Screening crystals that contain iron by their maximum atomic spin moment

Our task is to find a crystal. It should have a maximum atomic spin moment of 3.444 μB, within 0.020 μB. The candidates are 9 crystals that contain iron, and we calculate them one by one with r2SCAN in the unnamed plane-wave code. Keep in mind how the structures were prepared. They were relaxed earlier with PBEsol. The next table shows one known value per candidate. It is the density of states at the Fermi level, taken from earlier calculations.

```
candidate	structure	DOS at the Fermi level (states/eV per atom)
MgFeO2	R-3m	0.44
InFe3Ir4	Pmmm	0.66
Y2MnFePb2	P-4m2	0.61
FeNi3B4	Pm	0.34
Fe2CoPd	P4/mmm	0.36
Ba2FeHgS4	P4/mmm	0.26
InFe3Rh4	Pmmm	0.74
InFe3Cu4	Pmmm	0.57
FeNi3	Cu3Au type	0.62
```

The density of states at the Fermi level is a good guide here. For crystals that contain iron, earlier results show that a higher density of states at the Fermi level mostly means a larger maximum atomic spin moment. We choose candidates with this in mind. The search starts at FeNi3B4. There the maximum atomic spin moment is 1.640 μB. The result is below what we want. We turn to InFe3Rh4, which has a higher density of states at the Fermi level of 0.74 states/eV per atom. Its calculation gives 3.440 μB. That is a match. The crystal meets the target of 3.444 μB, and the search ends after two runs.